### Selecting from crystals of space group I-4m2 that contain phosphorus by formation energy

The search covers 12 crystals of space group I-4m2 that contain phosphorus, with a formation energy of −0.56 eV/atom, within 0.02 eV/atom, as the aim. One candidate at a time is calculated with MACE-MPA-0 in MACE 0.3.16. Earlier calculations supply the volume per atom of the candidates, which the table below collects.

| candidate | volume per atom (Å³) |
|---|---|
| In3Sb2P | 32.6 |
| GaIn2Bi2P | 32.7 |
| ZnNiPCl | 17.1 |
| AlB2PN2 | 9.3 |
| CdNiPCl | 20.3 |
| AlIn2Sb2P | 30.6 |
| Al2GaP2N | 16.6 |
| AlSb2AsP2 | 27.1 |
| Sc2AsPO8 | 11.5 |
| CaNiAuP2 | 16.8 |
| GaIn2AsP2 | 25.6 |
| In3AsP2 | 27.6 |

Earlier results for crystals of space group I-4m2 that contain phosphorus show that those with a larger volume per atom mostly have a higher formation energy. The choice of candidate follows this rule. The calculation for AlIn2Sb2P, taken first, yields −0.15 eV/atom. Since the result is too high, AlSb2AsP2 is taken next, with its smaller volume per atom of 27.1 Å³. It gives 0.01 eV/atom. Contrary to the rule of thumb, AlSb2AsP2 lies further from the target, which shows that the volume per atom does not decide alone. The search continues. Since the result is too high, CdNiPCl is taken next, with its smaller volume per atom of 20.3 Å³. It gives −0.09 eV/atom. Since the result lies above the target, the next candidate should have a smaller volume per atom. The choice is Al2GaP2N (16.6 Å³), giving −0.65 eV/atom. A straight line through the two latest results suggests a volume per atom near 17.2 Å³. The remaining crystal closest to it is ZnNiPCl (17.1 Å³), with a result of −0.25 eV/atom. Since the result lies above the target, the next candidate should have a smaller volume per atom. The choice is CaNiAuP2 (16.8 Å³), giving −0.55 eV/atom. The crystal sought is thus found, its value meeting the target of −0.56 eV/atom within the tolerance.